The question was at which biaxial strain in the (001) plane the density of AlNi (CsCl type) reaches 5.98 g/cm³, to within 0.01 g/cm³. I've tried to answer it with PBEsol calculations in CP2K. Bear in mind that the only settings available for runs are -1.5, -0.75, 0, +0.75 and +1.5 %.

To begin with I did a run at 0 % and got 6.03 g/cm³.

So far the value had come out too high. As stretching a crystal usually lowers its density, the sensible next step was +0.75 %, and that run gave 5.98 g/cm³. That falls within the tolerance, so no further runs were needed.